At what strain along [001] under uniaxial stress does the mean nearest-neighbour distance of GaPt3 (Cu3Au type) come to 2.7581 Å (within 0.0020 Å)? To find out, we ran PBE calculations in Quantum ESPRESSO. Runs can only be done at the following settings: 0, +1.5, +3 and +4.5 %.

At 0 %, the first calculation gives 2.7852 Å. The first run already used the setting at one end of the range, and the result came out too high. That leaves only the settings on one side, so the next run uses +3 %, which gives 2.7578 Å. This falls inside the tolerance, so the search is finished.